## Finding a crystal with a target effective electron mass among crystals that contain magnesium

The task is to pick out, from 13 crystals that contain magnesium, one that has an effective electron mass of 0.20 mₑ within 0.02 mₑ. We calculate the effective electron mass for a single candidate at a time with LAK, run in VASP. The structures used here were not relaxed with the same method but had been relaxed beforehand with PBEsol.

For each candidate we also know the minimum direct gap from previous calculations. These values are collected in the following table.

| candidate | minimum direct gap (eV) |
|---|---|
| MgZn2Se3 (Imm2) | 2.8 |
| MgHg2S3 (Pmn2_1) | 0.9 |
| Mg2SiSnO6 (R3) | 4.7 |
| Mg3CdTe4 (Cm) | 2.6 |
| MgZn4Se5 (R3m) | 2.5 |
| Na2MgSe2 (Ibam) | 3.2 |
| Mg3HgF8 (C2/m) | 4.1 |
| Mg3Cd2O5 (I4/mmm) | 3.1 |
| MgCd2S3 (Pmn2_1) | 2.5 |
| MgZn3Cd3Se7 (R3m) | 1.8 |
| MgZn2S3 (Pmn2_1) | 3.5 |
| MgSc2O4 (I4/mmm) | 3.7 |
| MgGeO3 (Pnma) | 4.1 |

To choose among the candidates, we rely on earlier results for crystals that contain magnesium. In those, a larger minimum direct gap has mostly been accompanied by a larger effective electron mass. A first calculation for MgZn4Se5 gives 0.17 mₑ. That falls short of the target, so we move to a larger minimum direct gap and calculate Mg3CdTe4 (2.6 eV). The result is 0.20 mₑ. So this is the crystal we were looking for, with a result close enough to 0.20 mₑ. The search took two runs.